Among 10 crystals that contain lanthanum, which one has a formation energy of -0.5813 eV/atom, within 0.1000 eV/atom? We calculate the formation energy one candidate at a time with r2SCAN in the unnamed plane-wave code. The table below gives the mean atomic mass, which we already have for each candidate.

| candidate | mean atomic mass (u) |
|---|---|
| La2Zn (I4/mcm) | 114.4 |
| CaLaAgTeO6 (F-43m) | 51.0 |
| LaAgO2 (P6_3/mmc) | 69.7 |
| NaLiLa2Ti4O12 (I4/mmm) | 34.6 |
| LaN2 (I4/mmm) | 55.6 |
| LaAl6 (Pm-3m) | 43.0 |
| LaScO3 (cubic perovskite) | 46.4 |
| La7Co3 (P6_3mc) | 114.9 |
| LaAl2RuO6 (R32) | 39.0 |
| LaY4N5 (R-3m) | 56.5 |

So, going by earlier results for crystals that contain lanthanum, a higher mean atomic mass mostly means a higher formation energy, and that is how the candidate is chosen. First up is LaAl2RuO6, which gives -2.6173 eV/atom. The value is too low. The next choice is therefore La2Zn, which has a higher mean atomic mass of 114.4 u, and its result is -0.1862 eV/atom. The result is too high, so a crystal with a lower mean atomic mass comes next: LaAgO2, with a mean atomic mass of 69.7 u. It gives -2.3708 eV/atom. Let me sum up where we are. The rule behind the search, together with the results in hand, narrows the mean atomic mass of the crystal we need to the range from 69.7 u to 114.4 u. None of the remaining untried candidates sits inside it, so the search stops here. The closest value we saw was -0.1862 eV/atom, and it belongs to La2Zn.